Tuning the strain along [110] under uniaxial stress to reach a chosen density in BP (zinc blende)

Here is the question. At which strain along [110] under uniaxial stress does the density of BP (zinc blende) reach 2.98 g/cm³, within 0.01 g/cm³? We answer it with PBEsol calculations in VASP 6.6.1. Nothing between the listed points is computed. The available settings are -2, -1, 0, +1 and +2 %.

The search begins at −2 %, which gives 3.05 g/cm³. The value came out too high. What we know is that stretching a crystal usually lowers its density. So 0 % is the sensible next step. It gives 3.00 g/cm³.

Use the last two points for a linear estimate. That gives about +0.8 %. The available setting nearest to it is +1 %, with 2.98 g/cm³. That result falls inside the tolerance. The search ends here, with three runs in total.